Aim: find which of 15 crystals of space group Pm reaches a band gap of 0.672 eV, give or take 0.070 eV. Method rSCAN, program GPAW, one crystal at a time. The structures were relaxed beforehand with r2SCAN, not with the method used here.

Known mean atomic mass of each candidate:

```
candidate	mean atomic mass (u)
WSnO5	55
PdPtSiGe	101
PdPt3Si3Ge	106
Cd6TeSe3S2	92
Co3PtSi2Ge2	72
GaInSbAs	95
ZrWO5	51
Zn6TeSe3S2	68
HfNiRu2Si4	69
Pt2Ru2Si3Ge	94
Al6As5P	47
Ta2NbVO10	48
AlGa2In3P6	58
Zn7HgTe7Se	102
Sc3InO6	35
```

In earlier results for crystals of space group Pm, mean atomic masses and band gaps mostly move in opposite directions, a higher mean atomic mass with a smaller band gap. That guides which candidate I try. Run 1 is GaInSbAs, giving 0.000 eV. Below target, so I go to Co3PtSi2Ge2, with a lower mean atomic mass of 72 u, and get 0.000 eV. Since the value is too low, I pick WSnO5, whose mean atomic mass is lower at 55 u. Result: 0.715 eV. It matches 0.672 eV within the tolerance, so this is the crystal I wanted.